The question here is which of 11 films with (11-20) faces has an ionisation energy of 7.3 eV, within 0.1 eV. We calculate the ionisation energy one candidate at a time with LDA in VASP 6.6.1.

Here is the band gap for each candidate, known from earlier calculations:

```
candidate          crystal structure    film  band gap (eV)
InCuPI(11-20)                    R3m  18.6 Å           0.79
LiBSe2(11-20)                   P3m1   8.8 Å           1.23
GaInN2(11-20)                   P3m1  10.0 Å           0.78
YSc2AlN4(11-20)                  R3m   7.9 Å           0.54
AlB3As2P2(11-20)                 R3m   6.8 Å           0.51
ZnTe(11-20)                 wurtzite   4.2 Å           2.64
YAlO3(11-20)                    P3m1   5.0 Å           3.41
CdHgSeS(11-20)                  P3m1   4.2 Å           1.77
Li2ZrMoO6(11-20)                 R-3   5.1 Å           3.45
AlIn4As2P3(11-20)                R3m   4.1 Å           1.65
CdHgAsI(11-20)                   R3m   6.7 Å           1.47
```

For films with (11-20) faces, earlier results suggest that a larger band gap mostly goes with a higher ionisation energy. That tells us which candidate to try. We start with GaInN2(11-20), and its ionisation energy comes out as 5.6 eV. As the result falls short of the target, ZnTe(11-20), with a larger band gap of 2.64 eV, is calculated next and gives 5.8 eV. With the value below the target, Li2ZrMoO6(11-20) is tried next for its larger band gap of 3.45 eV. The result is 7.3 eV. That settles it: this is the crystal we were looking for, found after three runs.